Question: at which thickness of a hydrogen-capped film with (110) faces does the band gap of SnC (zinc blende) reach 1.74 eV, within 0.06 eV? Calculations with PBE in VASP answer it. Runs are available only at 3.6, 5.4, 7.2 and 9 Å.

At 5.4 Å, the first run gives 2.36 eV. The result is too high. One point does not give a direction. So the next run is at 3.6 Å, giving 2.88 eV. The last step went the wrong way. The next run is at 9 Å, on the other side. It gives 1.70 eV. This meets the target of 1.74 eV. No further runs.